# Searching crystals of three elements for a target minimum direct gap

I look for a minimum direct gap of 2.84 eV, within 0.10 eV, among 11 crystals of three elements. Each candidate is calculated separately with HSE06@PBE in GPAW. I relaxed all crystal structures with r2SCAN before these calculations.

I already have the mean atomic mass for each candidate. It is listed here:

```
candidate  structure  mean atomic mass (u)
SrIn2Se4        Cccm                    90
BaCd2P2        P-3m1                    85
Cs3PtF5       P4/mbm                    77
AlBiO3      P6_3/mmc                    57
YNbO4           P2_1                    41
Zn6Te5S         P31m                    89
BaMoSe4       I4_1/a                    92
Ga3AlAs4       I-42m                    67
ZnAl2O4       spinel                    26
B3As2P          Imm2                    36
YGaN2           C2/m                    47
```

I rely on a trend seen in earlier results for crystals of three elements: a higher mean atomic mass usually means a smaller minimum direct gap.

1. BaCd2P2 comes first. It gives 1.40 eV.
2. That is below the target. Next is Ga3AlAs4, with a lower mean atomic mass of 67 u. Result: 1.59 eV.
3. Too low a result was obtained, and the next candidate, YGaN2, was picked for its lower mean atomic mass of 47 u. Its result is 2.93 eV.

That matches 2.84 eV, so the search ends here.